Target: effective electron mass of 0.89 mₑ, tolerance 0.02 mₑ. Candidates: 11 crystals of three elements. Method: r2SCAN. Program: the unnamed code. Calculations are made one candidate at a time. The crystal structures were relaxed beforehand with rVV10. For each candidate, the minimum direct gap from earlier calculations is as follows.

| candidate | minimum direct gap (eV) |
|---|---|
| CdSn3O4 (P4mm) | 1.526 |
| In2Ge2O5 (P-3m1) | 0.633 |
| WMoO6 (Pmc2_1) | 2.670 |
| ZnGeO2 (P4/nmm) | 2.406 |
| AlB3As4 (Amm2) | 0.806 |
| B2PN (C2/m) | 1.526 |
| Hf3Se2S4 (P-3m1) | 1.651 |
| MgSn3O4 (P4mm) | 2.136 |
| GeSnS2 (Pmc2_1) | 1.548 |
| AlB3P4 (Amm2) | 0.884 |
| W2SeS3 (P3m1) | 1.359 |

In earlier results for crystals of three elements, crystals with a larger minimum direct gap mostly also had a larger effective electron mass, and this is used to direct the search.

1. Candidate 1: W2SeS3. Calculated effective electron mass: 0.45 mₑ.
2. Since the value falls short of the target, the search moves to a larger minimum direct gap. WMoO6, at 2.670 eV, gives 0.88 mₑ.

The value lies within the tolerance around the target of 0.89 mₑ, so this crystal is the one sought.